Locating the pressure at which ScS (rock salt) reached the desired Poisson's ratio

We sought the pressure at which ScS (rock salt) had a Poisson's ratio of 0.2800, within 0.0010, and answered the question with PET-OMAD-S in UPET. No settings other than 0, 2.5, 5 and 7.5 GPa could be used for the runs.

The value obtained in the first run, at 0 GPa, was 0.2657. The opening run sat at the limit of the available settings and fell short of the target. With every remaining setting lying on one side, 5 GPa followed and gave 0.2803. The result was therefore close enough to the target of 0.2800, and no further runs were made.